The target is a longitudinal speed of sound of 6.335 km/s, with a tolerance of 0.100 km/s, among 17 crystals that contain molybdenum. Each candidate is calculated separately with PET-OMAD-S in UPET.

For each candidate the mean atomic mass is already available, as listed here.

| candidate | structure | mean atomic mass (u) |
|---|---|---|
| Ti2Ru3MoSi3 | Amm2 | 64.35 |
| NbMo | P2_1/m | 94.43 |
| Ti4NbW2MoSi8 | Amm2 | 60.79 |
| Ta2WMo2C5 | P3m1 | 79.77 |
| TaMo2 | I4/mmm | 124.28 |
| ZrMoSi4 | Cmme | 49.92 |
| Zr5MoN6 | P-6m2 | 53.01 |
| V2Ru3MoSi3 | Amm2 | 65.03 |
| HfMo2Si6 | C222 | 59.88 |
| TiMoC | I-4m2 | 51.94 |
| MoO3 | ReO3 type | 35.99 |
| NbMoSi4 | Cmme | 50.20 |
| ZrNb2MoN4 | P-6m2 | 53.63 |
| CaMoO4 | I4_1/a | 33.34 |
| TaWMo2Si4Ge4 | Imm2 | 79.96 |
| NbWMo2 | Heusler | 117.16 |
| TiMoN2 | P-3m1 | 42.96 |

The choice follows a trend seen in earlier results for crystals that contain molybdenum: those with a higher mean atomic mass mostly have a lower longitudinal speed of sound.

For Ta2WMo2C5, the first candidate, the result is 6.697 km/s. Too high. The next candidate is NbMo, whose mean atomic mass is higher at 94.43 u, and it gives 5.407 km/s. Drawing a straight line through the last two results gives a mean atomic mass of roughly 83.88 u. The closest remaining match is TaWMo2Si4Ge4 at 79.96 u, with a result of 6.278 km/s. The value is acceptably close to 6.335 km/s, which makes this crystal the answer.